# Matching a target bulk modulus within crystals that contain tellurium

Our aim is a crystal with a bulk modulus of 48.4 GPa, within 1.0 GPa, among 12 crystals that contain tellurium. We calculate candidates one after the other with PET-MAD-S 1.6 in UPET 0.3.1. The table shows the volume per atom of every candidate, taken from earlier calculations.

| candidate | structure | volume per atom (Å³) |
|---|---|---|
| GeSn2Te2Se | P-3m1 | 28.80 |
| Mg4PTe2Br | Pmm2 | 30.78 |
| CdHgTeS | P3m1 | 30.29 |
| In2Cu2Te3S | C2 | 27.73 |
| ZnCd4Te5 | R3m | 33.82 |
| LiAl2AgTe4 | I-4 | 30.24 |
| GaAgTeSe | P3m1 | 28.28 |
| Zn5Te2S3 | R3m | 23.00 |
| ZnCdCu4Ge2Te8 | C2 | 28.01 |
| CaAlInTe2S2 | C2 | 31.10 |
| GaInTeS2 | Cc | 28.82 |
| Hg2PbTeSe2 | Immm | 27.70 |

Earlier results for crystals that contain tellurium show that those with a larger volume per atom mostly have a lower bulk modulus, and this guides the choice.

Our first calculation, for GaAgTeSe, yields a bulk modulus of 45.1 GPa. The result is too low, so we move to a crystal with a smaller volume per atom: Hg2PbTeSe2, with 27.70 Å³. It gives 49.1 GPa. This crystal meets the criterion, and the search closes.